The share of Si replaced by Sn at which the lattice parameter c of Si (I4/mmm) reaches 3.9240 Å within 0.0400 Å is sought. It is determined by r2SCAN calculations with VASP 6.6.1. Calculations can be carried out only at 0, 25, 50, 75 and 100 %.

At 75 %, a value of 4.4356 Å is obtained. This is too high, and the direction is not yet known, so a second run is made at 50 %. It gives 4.2490 Å. The linear estimate based on the last two runs is 6 %. Taking the nearest available setting, 0 %, yields 3.8415 Å. The target lies between the results at 0 % and 50 %, so 25 % is tried next. It gives 4.0240 Å. No setting meets the target. The target of 3.9240 Å lies between the results for the neighbouring settings 0 % and 25 %, but neither result is within the tolerance. The closest is 0 %, with 3.8415 Å. A straight-line interpolation between the two reaches the target at about 11 %.